**A search among crystals of space group Pmma for a wanted value of formation energy**

Among 8 crystals of space group Pmma, I looked for one with a formation energy of -0.9771 eV/atom (within 0.0400 eV/atom), calculating candidates one by one with PBE+D3(BJ) in Quantum ESPRESSO. Listed here is the volume per atom of each candidate, as obtained in earlier calculations.

```
candidate  volume per atom (Å³)
AuHg3O2                   18.81
KHg3O2                    26.51
AuHg3S2                   23.70
HgPbO2                    16.22
CuSiO3                    11.49
CdPbO2                    15.71
TlHg3O2                   23.10
NaHg3O2                   19.64
```

For crystals of space group Pmma, previous results indicate that the volume per atom and the formation energy tend to rise together: where the volume per atom is larger, the formation energy is mostly higher as well. This informs the order of candidates. For the first candidate, TlHg3O2, the formation energy comes out as -0.0429 eV/atom. That is too high, so the next candidate should have a smaller volume per atom: CdPbO2, at 15.71 Å³. It gave -0.9549 eV/atom. This is the crystal in question, and the search ends after two runs.